The question is which of 13 films with (001) faces that contain oxygen has a work function of 6.1 eV, within 0.2 eV. The work function is calculated with PBEsol in Quantum ESPRESSO, one candidate at a time.

Earlier calculations already give the mean nearest-neighbour distance of every candidate. They are listed below.

| candidate | crystal structure | film | mean nearest-neighbour distance (Å) |
|---|---|---|---|
| SrRuO3(001) | Pnma | 5.5 Å | 2.0191 |
| NiO(001) | rock salt | 4.1 Å | 2.0484 |
| CoO(001) | rock salt | 12.5 Å | 2.0275 |
| LiFeO2(001) | I4_1/amd | 8.1 Å | 1.9824 |
| SbO2(001) | C2/c | 3.9 Å | 1.9420 |
| GeO2(001) | I4_1/amd | 9.1 Å | 1.8870 |
| MgFe2O3(001) | I4/mmm | 19.3 Å | 2.0819 |
| Sr2VO4(001) | I4/mmm | 6.3 Å | 2.1149 |
| RuO2(001) | rutile | 7.7 Å | 1.8811 |
| BaCaCuO3(001) | – | 13 Å, Ca at the surface | 2.1264 |
| BaSrCuO3(001) | – | 13 Å, Sr at the surface | 2.1543 |
| Sr2CuO4(001) | I4/mmm | 18.3 Å | 2.0774 |
| Ba2PdO3(001) | Immm | 6.6 Å | 2.2704 |

In earlier results for films with (001) faces that contain oxygen, the work function was mostly smaller where the mean nearest-neighbour distance was larger. I took this as the guide for the search.

The first candidate is CoO(001), with a work function of 4.4 eV.

The result is below the target, so I took GeO2(001), with a smaller mean nearest-neighbour distance of 1.8870 Å. It gives 6.7 eV.

The last two results give a linear estimate of about 1.9237 Å for the mean nearest-neighbour distance. Among the remaining candidates, SbO2(001) is nearest at 1.9420 Å. It gives 6.1 eV.

So this crystal is the one that was wanted, and no further candidates need to be checked.